Finding the share of Ge replaced by Si that gives Ge (diamond) a chosen mean nearest-neighbour distance

The question is this. At what share of Ge replaced by Si does the mean nearest-neighbour distance of Ge (diamond) reach 2.3775 Å, within 0.0080 Å? We answer it with PBEsol calculations in Quantum ESPRESSO. We can only run the calculations at 0, 12.5, 50, 87.5 and 100 %.

At 87.5 %, the starting point, the value is 2.3593 Å. The value is below the target. To find out which way to move, we add a run at 12.5 %. This gives 2.4267 Å.

From the last two runs, a linear estimate gives roughly 67 %. The closest setting we can use is 50 %. There the value is 2.3974 Å. We stop here with no setting found. Between the neighbours 50 % and 87.5 %, the results straddle 2.3775 Å. Neither is within the tolerance. 87.5 % is nearest, giving 2.3593 Å. A straight line through both results hits the target at around 70 %.